### A target band gap among crystals of space group Fm-3m that contain iodine

This search covers 9 crystals of space group Fm-3m that contain iodine. The target is a band gap of 0.45 eV, within 0.10 eV. r2SCAN calculations in VASP 6.6.1 are run for one candidate at a time. The crystal structures were relaxed beforehand with PBE. For every candidate, the mean atomic mass is known in advance. It is listed below.

```
candidate  mean atomic mass (u)
RbPb2IO6                     72
Cs2SnI6                     127
NaPb2Se6I                   104
NaPb2S6I                     76
Rb2SnI6                     117
LiPb2IO6                     64
Cs2InAgI6                   125
K2ReI6                      114
KPb2IO6                      68
```

Earlier results for crystals of space group Fm-3m that contain iodine show that those with a higher mean atomic mass mostly have a smaller band gap. This trend guides the choice of candidates.

Candidate one is K2ReI6. Its calculated band gap is 1.32 eV.

The target is lower than this result. A candidate with a higher mean atomic mass is therefore chosen. Cs2SnI6, at 127 u, gives 0.48 eV.

This is the crystal that was looked for. No further candidates need to be checked.